### Screening of crystals of space group I4/mmm that contain arsenic for a target density

The question addressed is which of 10 crystals of space group I4/mmm that contain arsenic has a density of 6.752 g/cm³, within 0.030 g/cm³. The density is calculated one candidate at a time with CHGNet 0.3.0 in the chgnet package.

For all candidates, the mean atomic mass is known in advance. The values are given in the following table.

| candidate | mean atomic mass (u) |
|---|---|
| BaRu2As2 | 97.9 |
| BaCu2As2 | 82.9 |
| BaFe2As2 | 79.8 |
| BaNi2As2 | 80.9 |
| CaCo2As2 | 61.6 |
| Ba2Ti2Fe2As4O | 72.5 |
| KFe2As2 | 60.1 |
| BaMn2As2 | 79.4 |
| BaCo2As2 | 81.0 |
| Ba2Ti2Co2As4O | 73.1 |

Among crystals of space group I4/mmm that contain arsenic, a higher mean atomic mass has mostly been found together with a higher density in earlier results. The choice of the next candidate is guided by this.

A first calculation was made for KFe2As2, giving 4.915 g/cm³.

Since the result was too low, BaRu2As2 was chosen next for its higher mean atomic mass of 97.9 u. A value of 7.413 g/cm³ was obtained.

The last result lies above the target, which points to a crystal with a lower mean atomic mass. BaCo2As2, at 81.0 u, produces 6.752 g/cm³.

This crystal is therefore taken to be the one sought, and the search is concluded after three runs.